The search determines the biaxial strain in the (110) plane at which the effective electron mass of Si5GeN8 (I-4) reaches 0.90 mₑ to within 0.02 mₑ, using GFN1-xTB calculations in tblite 0.8.0. The calculations use structures relaxed earlier with PBE. The runs are restricted to 0, +1, +2 and +3 %.

Run one, at 0 %, gives 1.13 mₑ. Since the result at the extreme setting was already too high, the search continues on the one remaining side with +1 %, which gives 1.00 mₑ.

A linear estimate places the target at about +1.8 %. The run at the nearest setting, +2 %, yields 0.89 mₑ. The result matches the target of 0.90 mₑ within the tolerance, so the search ends after three runs.